Sought: the pressure at which TaNb2N3 (Immm) has a mean nearest-neighbour distance of 2.1658 Å, within 0.0006 Å. Calculated with PBEsol in SIESTA. Runs are possible only at the following settings: 0, 2, 4 and 6 GPa.

First run at 0 GPa: 2.1737 Å. So far the result is too high, and because pressure usually brings the atoms closer together, the search moves to 2 GPa: 2.1698 Å. A straight line through the last two runs reaches the target at about 4.1 GPa. The nearest available setting, 4 GPa, gives 2.1662 Å. This is within the tolerance. The search is complete after three runs.

The table below gives every run in order of execution.

| pressure (GPa) | mean nearest-neighbour distance (Å) |
|---|---|
| 0 | 2.1737 |
| 2 | 2.1698 |
| 4 | 2.1662 |